Which biaxial strain in the (001) plane gives HfTiVN3 (I4mm) a strain normal to the plane of -0.272 %, to within 0.050 %? Calculations with PBEsol in VASP are used to find out. Consider only -1, -0.5, +0.5 and +1 %, since runs at any other setting are not possible here.

Start with +1 %. The result is -0.467 %. The current result is too low. It is known that a crystal that is stretched in a plane usually gets thinner across it. The search therefore moves to +0.5 %, which gives -0.237 %. The value is accepted. In total, two runs were made. An interpolation between the calculated points places an exact -0.272 % at roughly +0.576 %.